The aim is to find, among 12 crystals of the CsCl type, one with a maximum zone-centre phonon frequency without LO shift of 70 cm⁻¹ to within 6 cm⁻¹. Each candidate was calculated in turn with PET-OMAD-S in UPET.

The table gives the mean nearest-neighbour distance of each candidate, taken from earlier calculations.

| candidate | mean nearest-neighbour distance (Å) |
|---|---|
| AlCu | 2.5593 |
| HfRu | 2.7771 |
| CaTl | 3.3133 |
| LaAg | 3.2612 |
| TiRu | 2.6363 |
| ScRu | 2.7401 |
| VMo | 2.6295 |
| RbBr | 3.5277 |
| LuMg | 3.1726 |
| AlPt | 2.6494 |
| ScNi | 2.7026 |
| ZrRu | 2.7968 |

The choice is guided by earlier results for crystals of the CsCl type: in these, a larger mean nearest-neighbour distance usually comes with a lower maximum zone-centre phonon frequency without LO shift.

First up is CaTl: its maximum zone-centre phonon frequency without LO shift comes out at 132 cm⁻¹. Too high. A larger mean nearest-neighbour distance should help, so RbBr (3.5277 Å) comes next, giving 73 cm⁻¹. This is the crystal sought, so the search ends here.